At what biaxial strain in the (0001) plane does the minimum direct gap of GaS (P6_3/mmc) come to 2.0 eV, within 0.1 eV? This is settled by calculations with PBE+D3(BJ) in the unnamed code. No settings other than -1.5, 0, +1.5 and +3 % were accessible to the calculations.

At 0 %, the first run yields 1.6 eV.

This is too low, and a single run does not show which way to go, so a second run is made at +3 %. It gives 1.0 eV.

A linear estimate from the last two runs puts the target near −2.0 %. The closest setting available is −1.5 %, which gives 2.0 eV.

This falls within the tolerance, which concludes the search.